To find the strain along [0001] under uniaxial stress at which the volume per atom of V2Mo2O11 (R-3m) comes to 13.928 Å³ (within 0.008 Å³), I did a series of PBE+D3(BJ) calculations with the unnamed plane-wave code. Only -1.5, -1, -0.5 and 0 % are available as settings for these runs.

The run at 0 % came first, with 14.091 Å³.

With the current value too high, and given that stretching a crystal usually gives it more volume, the sensible next step was -0.5 %. It produced 14.037 Å³.

Going by a straight line through the last two points, about -1.51 % should hit the target. The nearest setting, -1.5 %, gave 13.931 Å³.

Since that falls inside the tolerance, no further runs were needed. In total it took three runs.

For reference, here are all of these runs in a table, in the order they were done.

| strain (%) | volume per atom (Å³) |
|---|---|
| 0 | 14.091 |
| -0.5 | 14.037 |
| -1.5 | 13.931 |